The task is to find which of 11 crystals of space group R-3c has an elastic constant C13 of 101 GPa, within 3 GPa. The elastic constant C13 is calculated for one candidate at a time, with MACE-MPA-0+D3(BJ) in MACE. The following table gives the formation energy of every candidate, as found in earlier calculations.

| candidate | formation energy (eV/atom) |
|---|---|
| LiBiO3 | -1.4319 |
| Lu2O3 | -3.9202 |
| ZnCS3 | -0.0958 |
| MgSiO3 | -2.7567 |
| ZnSe3C | 0.2218 |
| AlInO3 | -2.4515 |
| Rb3AuO2 | -1.0985 |
| MgGeO3 | -2.2106 |
| Y2O3 | -3.7464 |
| LaAlO3 | -3.5835 |
| ScInO3 | -2.6486 |

Within crystals of space group R-3c, those with a higher formation energy have in earlier results mostly shown a lower elastic constant C13, so the formation energy serves as a guide when choosing among the candidates.

Beginning with ScInO3, we find an elastic constant C13 of 83 GPa. That is too low, so the next candidate should have a lower formation energy: LaAlO3, with -3.5835 eV/atom, which gives 100 GPa. We have therefore found the crystal in question and can stop here.